I look for the thickness of a film with (110) faces that gives AgGaS2 (I-42d) a minimum direct gap of 1.52 eV, within 0.01 eV. Method: PBEsol, run in GPAW 26.7.0. Runs are possible at 6, 8, 10 and 12 Å only.

I begin with 10 Å and get 1.61 eV. Above the target. To find the direction, I add a run at 8 Å. It gives 1.71 eV. Further from the target than before. I switch sides and run 12 Å, which gives 1.52 eV. That is within the tolerance, so I stop here.